Here's a search for the pressure at which ZrWMo2N4 (P2/m) has a volume per atom of 10.561 Å³ (tolerance 0.007 Å³). All runs are MACE-MPA-0, done in MACE. Runs are limited to 0, 1.5, 3 and 4.5 GPa, and no other settings are available.

At 0 GPa, the first calculation comes out at 10.608 Å³. As the value is too high and pressure lowers the volume per atom, the search shifts to 1.5 GPa. That run gave 10.561 Å³. That meets the target: 1.5 GPa gives 10.561 Å³, against 10.561 Å³, after two runs.